AlGaIn2As4 (Pmm2): dependence of the band gap on share of As replaced by P

The aim is to find the share of As replaced by P at which the band gap of AlGaIn2As4 (Pmm2) equals 0.8 eV to within 0.1 eV. Calculations were performed with PBE in VASP. The computed settings are restricted to 25, 50, 75 and 100 %.

At 25 %, the first calculation yields 0.3 eV.
An end setting was used first and its value is too low. Only one side is left to search, and 50 % comes next, with 0.5 eV.
The last step went in the right direction but not far enough, so the next run was made further on, at 100 %. It gives 1.2 eV.
The last two results, connected by a straight line, meet the target at about 71 %. At 75 %, the closest available setting, the result is 0.8 eV.
This meets the target: 75 %, with 0.8 eV, after four runs.